The search covers 12 crystals of space group Fm-3m that contain oxygen and looks for a longitudinal speed of sound of 5.54 km/s within 0.10 km/s. Each candidate is calculated in turn with SevenNet-0 in SevenNet 0.13.0. Earlier calculations give the volume per atom of each candidate:

```
candidate,volume per atom (Å³)
Ba2LiRuO6,13.6
Sr2TiMnO6,11.8
In6IrSn2O8,16.7
K2NbSbO6,13.2
Ba2HfTaO6,14.5
Ba2NbSnO6,15.0
Ba2TaAlO6,13.1
Ba2ZrTaO6,14.8
ScPb2SbO6,13.7
Ba2RuSnO6,14.2
TaAlPb2O6,12.4
Na2NbVO6,11.8
```

Among crystals of space group Fm-3m that contain oxygen, earlier results show that a larger volume per atom mostly goes with a lower longitudinal speed of sound. This guides the choice of candidates.

Run 1: Ba2RuSnO6, giving 5.68 km/s. Too high. A candidate with a larger volume per atom is next, Ba2HfTaO6 (14.5 Å³), which gives 5.50 km/s. This crystal is the one sought, and the search ends.